Selecting among crystals of space group P1 by bulk modulus

Using SevenNet-0 in SevenNet 0.13.0, we calculate the bulk modulus of 9 crystals of space group P1 one by one until a value of 110.94 GPa, within 5.00 GPa, is found. Values of formation energy for all candidates, known from earlier calculations, are collected in the table below.

| candidate | formation energy (eV/atom) |
|---|---|
| Ge3Se5O | -0.411 |
| Al3GaIn2N6 | -0.783 |
| Ga5InAs5P | -0.328 |
| KNaGa2O4 | -1.753 |
| ZrSi2GeN4O2 | -1.398 |
| Mg4SiGeSn2N8 | -0.651 |
| ScNb2VB4 | -0.727 |
| AlGaInSb3 | -0.022 |
| Al3In5O12 | -2.053 |

The choice of candidates follows a trend from earlier results for crystals of space group P1: a higher formation energy mostly comes with a lower bulk modulus.

We start with Ge3Se5O, which gives 25.19 GPa.

Being below the target, the result calls for a lower formation energy. The next candidate, ZrSi2GeN4O2 at -1.398 eV/atom, gives 95.37 GPa.

A straight line through the last two results puts the target at a formation energy of about -1.617 eV/atom. Of the remaining candidates, KNaGa2O4 comes nearest (-1.753 eV/atom), and it gives 113.83 GPa.

This crystal meets the target, and no further candidates are examined.